Picking a crystal by degree of spin polarisation near the Fermi level from among crystals that contain tantalum

Among 13 crystals that contain tantalum, we are looking for one with a degree of spin polarisation near the Fermi level of 100 %, within 3 %. We compute the degree of spin polarisation near the Fermi level for one crystal after another, using PBE in VASP. One thing to keep in mind is that the structures were relaxed with PBEsol before these calculations were done.

For every candidate we already know the mean atomic mass, listed below.

```
candidate,structure,mean atomic mass (u)
TaFeGe2O6,P4/mmm,47.8
TiTaO4,P-4m2,48.8
TaFeSn2O6,P4/mmm,57.0
TaFePb2O6,P4/mmm,74.7
TaCrO4,Cmmm,49.5
TaMnB4,R3m,46.5
TaCrC2,R-3m,64.2
Mg2TaFeO6,Fm-3m,38.1
Ca2TaFeO6,P4/mmm,41.3
TaMnC2,Amm2,65.0
TaMnGe4,C2/m,87.7
Ba2TaFeO6,P4/mmm,60.7
Ti3Ta3C4,P3m1,73.4
```

For crystals that contain tantalum, earlier results suggest that a higher mean atomic mass mostly goes with a lower degree of spin polarisation near the Fermi level. That tells us which candidate to try.

Our first choice is TaCrC2, and we get 30 %. With the value below the target, Mg2TaFeO6 is tried next for its lower mean atomic mass of 38.1 u. The result is 97 %. That matches the target of 100 %, and we can stop after two runs.